On the biaxial strain in its plane required for a prescribed ionisation energy of WMoSe2S2 (single layer)

This section determines the biaxial strain in its plane at which the ionisation energy of WMoSe2S2 (single layer) equals 5.34 eV to within 0.01 eV, using PBE calculations in PySCF. Prior to these calculations, all structures were relaxed with PBEsol. The set of settings at which runs are possible is limited to -0.8, 0, +0.8 and +1.6 %.

The initial run is made at +0.8 % and yields 5.42 eV.

This is too high, and a single run does not show in which direction to move. A second run is therefore made at +1.6 %, giving 5.43 eV.

The value moved away from the target. Reversing direction, the run at -0.8 % gives 5.34 eV.

The result is within the tolerance, so the search is complete after three runs.